Finding the pressure that gives GeCl3 (R-3) the wanted reflectance at 589 nm

At what pressure does the reflectance at 589 nm of GeCl3 (R-3) come to 8.9 % (within 0.1 %)? To find out, we ran HSE06+D3 calculations in VASP. Only a fixed set of settings is available for runs, namely 0, 1, 2, 3 and 4 GPa.

The first run, at 1 GPa, gives 7.8 %. The value is too low, but one run does not show the direction. We try 0 GPa next and get 6.7 %.

A linear estimate from the last two runs gives about 2.0 GPa. The nearest setting we can use is 2 GPa, and it gives 8.4 %. The last two runs, joined by a straight line, point to about 2.6 GPa. So we take 3 GPa, the closest available setting, which gives 8.9 %. This is close enough to the target of 8.9 %, which ends the search after four runs.